**Selecting from crystals of three elements by density**

Which of 12 crystals of three elements has a density of 7.6 g/cm³, within 0.2 g/cm³? We calculated the density with MACE-MPA-0 in MACE, one candidate at a time.

The table lists the mean atomic mass of each candidate, which was already known.

| candidate | structure | mean atomic mass (u) |
|---|---|---|
| MnZnSe2 | P-6m2 | 69.6 |
| ZrNbO4 | P-4m2 | 41.4 |
| Zr2Ta3C5 | R-3m | 78.5 |
| TiCu3O4 | P2/m | 37.8 |
| Ge3SnO8 | C2/m | 38.7 |
| SnPbP2 | P2/m | 97.0 |
| NaBiS2 | R-3m | 74.0 |
| Ag8SbAs3 | Amm2 | 100.8 |
| NdSbTe | P4/nmm | 131.2 |
| DyAuSn | P6_3mc | 159.4 |
| HfCrC | Pnma | 80.8 |
| FeNiB | Amm2 | 41.8 |

We guided the choice by a trend seen in earlier results for crystals of three elements. Those with a higher mean atomic mass mostly show a higher density. The first candidate is Zr2Ta3C5. Its density is 11.0 g/cm³. The value is too high. The next candidate, TiCu3O4, has a lower mean atomic mass of 37.8 u and gives 5.2 g/cm³. A linear estimate places the target near a mean atomic mass of 54.6 u. The closest remaining candidate is FeNiB, with 41.8 u, which gives 7.7 g/cm³. It is therefore the crystal we were looking for. The search took three runs.